### The density of crystals of space group C2/m: locating a chosen value

One at a time, 14 crystals of space group C2/m are calculated with r2SCAN in the unnamed code until one shows a density of 11.90 g/cm³, within 0.30 g/cm³.

The following table gives the known mean atomic mass of each candidate.

| candidate | mean atomic mass (u) |
|---|---|
| InAu7O4 | 129.80 |
| Co3PdSi8 | 42.32 |
| NaSn2As2 | 82.05 |
| GeSn2Se4 | 89.42 |
| YAl4N5 | 26.69 |
| YSc4AlN6 | 31.65 |
| Y3Sc4N7 | 38.90 |
| CuCrO2 | 36.88 |
| ScIn2Cu3O6 | 46.77 |
| LaYSc8Ga2N12 | 37.29 |
| Si3CO8 | 18.69 |
| V3IrO8 | 39.42 |
| Al8Mo3 | 45.79 |
| W3Mo5N8 | 71.46 |

Since earlier results for crystals of space group C2/m show a higher mean atomic mass mostly going with a higher density, the candidates are chosen accordingly.

To begin with, GeSn2Se4 is calculated and yields 5.69 g/cm³.

Since the result is too low, the next candidate has a higher mean atomic mass. This is InAu7O4, at 129.80 u, and it gives 11.60 g/cm³.

The crystal thus meets the target within the tolerance, and the search ended.